**Tuning the band gap of LuTa2InO8 (P2) by biaxial strain in the (001) plane**

The band gap of LuTa2InO8 (P2) should come to 4.202 eV, within 0.005 eV. The biaxial strain in the (001) plane that achieves this is sought with rSCAN in VASP. Structures come from an earlier relaxation with r2SCAN. The available settings are -1.5, 0, +1.5 and +3 %, and nothing in between can be run.

Starting at +1.5 % yields 4.145 eV.

The value falls short of the target. To find the direction, a second run is made at +3 %. Result: 4.087 eV.

From the last two runs, a linear estimate gives roughly 0.0 %. 0 % is the nearest setting on offer, and it yields 4.185 eV.

The change helped but did not suffice. At -1.5 %, further along, the value is 4.211 eV.

No setting hits the target. -1.5 % and 0 % are neighbours, and 4.202 eV lies between their results, but neither result is within the tolerance. Closest is -1.5 %, with 4.211 eV. A straight line between the two reaches 4.202 eV at about -1.0 %.

Every run mentioned so far is collected in the following table, first to last.

```
strain (%)  band gap (eV)
1.5                 4.145
3                   4.087
0                   4.185
-1.5                4.211
```